## Mean nearest-neighbour distance of GaInSbAs (P3m1) as a function of share of As replaced by P

We search for the share of As replaced by P that brings the mean nearest-neighbour distance of GaInSbAs (P3m1) to 2.53 Å within 0.01 Å, using PET-OMat-S+D3(BJ) in UPET. We can run calculations only at 0, 25, 50, 75 and 100 %.

At 0 %, the first run yields 2.56 Å. The search opens at the extreme end of the range, and the result there is too high. That leaves settings on one side only. We run 25 % next and obtain 2.53 Å. This lies within the tolerance around the target of 2.53 Å, so the search stops after two runs.